The task is to find, among 9 crystals of three elements, a crystal whose Young's modulus is 52.5 GPa, with a tolerance of 6.0 GPa. Each candidate is calculated in turn using MACE-MPA-0+D3(BJ) in MACE. For each candidate, the mean nearest-neighbour distance is already known from previous calculations. These values are collected below.

| candidate | mean nearest-neighbour distance (Å) |
|---|---|
| InBN2 (Pmn2_1) | 1.721 |
| LuY3O6 (R3) | 2.213 |
| ScGa3O6 (R3) | 1.950 |
| NbBiO4 (P2/c) | 2.010 |
| ZrTiCl8 (P-1) | 2.328 |
| Ta2Zn2O7 (Fd-3m) | 2.035 |
| ZrSn3S8 (C2/m) | 2.571 |
| GaAlSb2 (P-4m2) | 2.654 |
| NaLi2Sb (P6_3mc) | 2.806 |

Since earlier results for crystals of three elements show the Young's modulus mostly to be lower when the mean nearest-neighbour distance is larger, the candidates are chosen with this in mind.

First, GaAlSb2 is calculated, giving 68.2 GPa. The result is above the target. We therefore move to a larger mean nearest-neighbour distance and take NaLi2Sb (2.806 Å), which gives 50.0 GPa. That matches the target, 52.5 GPa, and the search ends here.